**Finding a crystal with a chosen density among crystals of space group R-3 that contain oxygen**

Among 10 crystals of space group R-3 that contain oxygen, we are looking for one whose density is 7.5 g/cm³, to within 0.1 g/cm³. Each candidate is calculated in turn with HSE06 in VASP.

Here is the mean atomic mass of each candidate, known before the search begins.

| candidate | mean atomic mass (u) |
|---|---|
| Ba2BiSbO6 | 70.14 |
| BaBiO3 | 78.86 |
| Ba2LaRuO6 | 61.06 |
| VAuO3 | 59.18 |
| CaSnO3 | 41.36 |
| La2MgTiO6 | 44.60 |
| La2MgGeO6 | 47.07 |
| VAgO3 | 41.36 |
| VCuO3 | 32.50 |
| CdSiO3 | 37.70 |

Among crystals of space group R-3 that contain oxygen, a higher mean atomic mass usually goes with a higher density, according to earlier results. This helps us decide which candidate to try next.

1. We begin with VAgO3, which gives 5.7 g/cm³.
2. We are too low, which points to a crystal with a higher mean atomic mass. With 61.06 u, Ba2LaRuO6 fits, and it gives 6.5 g/cm³.
3. That is too low, so next we take a crystal with a higher mean atomic mass: BaBiO3, whose mean atomic mass is 78.86 u. It gives 8.0 g/cm³.
4. A linear estimate from the last two results suggests a mean atomic mass of roughly 72.93 u. Ba2BiSbO6, with 70.14 u, is the nearest candidate left, and its result is 7.5 g/cm³.

With that, this crystal meets the target of 7.5 g/cm³, and no further candidates need checking.